**Finding the pressure at which ThFe2 (cubic Laves) reaches a wanted density**

Here I determine the pressure at which ThFe2 (cubic Laves) reaches a density of 12.04 g/cm³, within 0.05 g/cm³, by calculation with MACE-MPA-0 in MACE 0.3.16. The settings available to me are 0, 3, 6, 9 and 12 GPa, and nothing in between.

A first run at 3 GPa yields 11.61 g/cm³. The result is too low. I know that pressure raises the density, so the next setting is 6 GPa. It gives 11.85 g/cm³. The straight line through the last two runs crosses the target at about 8.4 GPa. I therefore calculate at 9 GPa, the nearest setting, which yields 12.07 g/cm³. This is within the tolerance, so the search ends here after three runs.